The question addressed here is what thickness of a film with (100) faces gives RuSn2 (I4/mcm) a mean nearest-neighbour distance of 2.712 Å, within 0.003 Å. It is answered by a sequence of r2SCAN+SOC calculations in the unnamed code. Calculations are available only at the following settings: 6.4, 9.5, 12.7 and 15.9 Å.

The search begins at 9.5 Å, where the result is 2.670 Å. As the result falls short of the target and the direction of change is not yet known, a further run follows at 6.4 Å, giving 2.647 Å. As the last step increased the distance from the target, the direction is reversed and a run at 12.7 Å follows. It yields 2.691 Å. The change went the right way but fell short of the target. The setting is therefore moved further, to 15.9 Å, where the result is 2.712 Å. This value meets the target of 2.712 Å within the tolerance, which concludes the search.